Which of 11 crystals of space group F-43m has a Fermi velocity of 2.15 ×10⁵ m/s, within 0.20 ×10⁵ m/s? Candidates are calculated one at a time with PBE in VASP 6.6.1. The following table gives the volume per atom of every candidate. These values come from earlier calculations.

| candidate | volume per atom (Å³) |
|---|---|
| MnCoNiPb | 14.66 |
| AlNiCu2 | 12.11 |
| CoNi2Mo | 12.00 |
| ZnFeCoSi | 12.05 |
| MnCoNiGe | 12.10 |
| TiTaCuRu | 15.22 |
| GaNiCuPt | 13.24 |
| MnCoNiSn | 13.78 |
| YMgInAu | 22.43 |
| CoCuAgSn | 15.53 |
| VFeCoSi | 11.27 |

For crystals of space group F-43m, earlier results indicate that the Fermi velocity is mostly higher when the volume per atom is larger. This rule guided the next choice.

CoNi2Mo is calculated first. Its Fermi velocity is 1.83 ×10⁵ m/s. The result is too low, so a crystal with a larger volume per atom is chosen next: AlNiCu2, with 12.11 Å³. It gives 8.01 ×10⁵ m/s. Because the result is too high, ZnFeCoSi is calculated next, as its volume per atom of 12.05 Å³ is smaller. It gives 2.05 ×10⁵ m/s. This is the crystal being searched for, and the search ends after three runs.